ZnSiN2 (R-3m): biaxial strain in the (11-20) plane needed for a given volume per atom

Target: volume per atom of 9.07 Å³ for ZnSiN2 (R-3m), within 0.03 Å³. Setting to vary: biaxial strain in the (11-20) plane. Calculations with PET-OMat-S in UPET. We can compute at -2, -1, 0, +1 and +2 % and at no other settings.

First run at 0 %: 8.79 Å³. Value too low at this point. Stretching a crystal usually gives it more volume, so we try +1 % next. The run gives 8.93 Å³. By a straight line through the last two points, the target lies at about +2.0 %. The run at +2 %, the closest setting available, gives 9.07 Å³. That is within the tolerance. We stop here.